Target shear modulus: 49.92 GPa, within 2.00 GPa. Candidates: 9 crystals that contain germanium. Calculated one by one, SevenNet-l3i5, SevenNet 0.13.0.

Each candidate already has a calculated volume per atom. The values are below.

```
candidate           volume per atom (Å³)
NiPt3Si2Ge2 (Pm)                  15.253
HfTiSi2Ge2 (C2)                   16.155
Ni6Ir2Si7Ge (Pm)                  12.989
Si5GeSn2 (P3m1)                   24.518
Co2NiIrGe2 (P-4m2)                13.212
Ge2TeS3 (R-3m)                    22.491
GeSb2O6 (R3)                      13.899
PdPtGe2 (Pmc2_1)                  16.826
HfZn2GeO6 (R3)                    10.861
```

Among crystals that contain germanium, earlier results link a larger volume per atom to a lower shear modulus in most cases. The choice follows this.

Began with HfZn2GeO6, which gives 82.34 GPa.

The value is too high. With a larger volume per atom of 16.826 Å³, PdPtGe2 is next and gives 24.78 GPa.

Linear estimate: volume per atom near 14.221 Å³. Nearest remaining candidate is GeSb2O6, at 13.899 Å³. Got 29.37 GPa.

Under target, so smaller volume per atom next. Candidate Ni6Ir2Si7Ge, volume per atom 12.989 Å³. Result: 50.59 GPa.

So this crystal meets the target of 49.92 GPa. Search finished after four runs.